**Na3BiO4 (Cmmm): finding the biaxial strain in the (001) plane that gives the wanted minimum direct gap**

At which biaxial strain in the (001) plane does the minimum direct gap of Na3BiO4 (Cmmm) come to 2.42 eV, within 0.01 eV? We run HSE06@PBE calculations in GPAW to find out. We relax the crystal structures with PBEsol before these calculations. We restrict the search to -2.4, -1.6, -0.8 and 0 %, since the setup allows runs at these settings only.

The first run, at -0.8 %, gives 2.46 eV. This is too high, and one run does not show which way to go, so we make a second run at -1.6 %. It gives 2.50 eV. A linear estimate from the last two runs puts the target near 0.00 %. We run the nearest available setting, 0 %, and get 2.42 eV. This falls within the tolerance, which completes the search in three runs.